### Determination of the thickness of a film with (110) faces that gave Ga2AsP (I-42d) the wanted electron affinity

The objective was an electron affinity of 4.89 eV (tolerance 0.04 eV) for Ga2AsP (I-42d), adjusted through the thickness of a film with (110) faces. Runs were done in GPAW 26.7.0 with PBE+D3. Structural relaxation had been done separately, with PBEsol. No runs could be made outside the settings 5.9, 9.8, 13.7 and 17.7 Å.

A first calculation at 17.7 Å returned 4.14 eV.

The initial setting was at one end of the range, and the result was too low. All remaining candidates lay on one side of it. The next run used 9.8 Å and gave 4.28 eV.

Moving further in the same direction, a run at 5.9 Å yielded 4.89 eV.

This satisfied the target value, 4.89 eV, within the tolerance. The search was stopped after three runs.